## Search over pressure for a target density in NbC (rock salt)

The task for NbC (rock salt) is to find the pressure that brings its density to 8.05 g/cm³, within 0.01 g/cm³, using PBEsol calculations in Quantum ESPRESSO. Of all possible settings, only 0, 2.5, 5 and 7.5 GPa can be used in a run.

Run 1, at 0 GPa, comes out at 7.92 g/cm³. With the value too low and the fact that pressure raises the density, 2.5 GPa is the next setting to run. It yields 7.98 g/cm³. The target should fall at about 5.4 GPa, going by a straight line through the last two runs. 5 GPa is the nearest available choice and gives 8.04 g/cm³. That is within tolerance, so the search stops here.